Among 10 crystals of space group P-42_1m, we seek one with a formation energy of −2.25 eV/atom ± 0.10 eV/atom, computing candidates in turn with PBEsol using VASP.

Previously calculated mean nearest-neighbour distances of the candidates are given below.

```
candidate  mean nearest-neighbour distance (Å)
MgS3                                    2.1838
Cu3Se2                                  2.4195
MgTe3                                   2.8568
TaMoO4                                  1.9864
Au3Se2                                  2.5805
HfVO4                                   1.9351
MgBi2O6                                 2.0741
GeSnO4                                  1.9271
Ag3Se2                                  2.6095
TiVO4                                   1.8985
```

Earlier results for crystals of space group P-42_1m show that a larger mean nearest-neighbour distance mostly goes with a higher formation energy, which guides the choice.

We start with Ag3Se2, whose formation energy comes out as −0.01 eV/atom. Too high. A smaller mean nearest-neighbour distance is needed, so HfVO4 (mean nearest-neighbour distance 1.9351 Å) is calculated, giving −2.99 eV/atom. The linear estimate is a mean nearest-neighbour distance of about 2.1026 Å. MgBi2O6, whose mean nearest-neighbour distance is 2.0741 Å, comes nearest and gives −1.25 eV/atom. A linear estimate places the target near a mean nearest-neighbour distance of 1.9942 Å. The closest remaining candidate, TaMoO4 at 1.9864 Å, yields −2.38 eV/atom. The search ends without a match. The results so far and the guiding rule place the wanted mean nearest-neighbour distance between 1.9864 Å and 2.0741 Å, but no untried candidate falls in this interval. The closest result is that of TaMoO4, at −2.38 eV/atom.